Finding the share of In replaced by Al that gives In8Sb3As2P3 (Pm) a set lattice parameter c

We want the share of In replaced by Al at which the lattice parameter c of In8Sb3As2P3 (Pm) reaches 7.28 Å, within 0.02 Å. PBEsol calculations in VASP answer this. We restrict the search to the settings we can compute, which are 0, 12.5, 62.5, 87.5 and 100 %.

The search starts at 100 %, with a result of 7.08 Å. With the first run placed at the extreme end of the range and its result too low, the search could only move in one direction. 62.5 % was therefore tried next, giving 7.27 Å. We are within the tolerance now, and the search stops after two runs.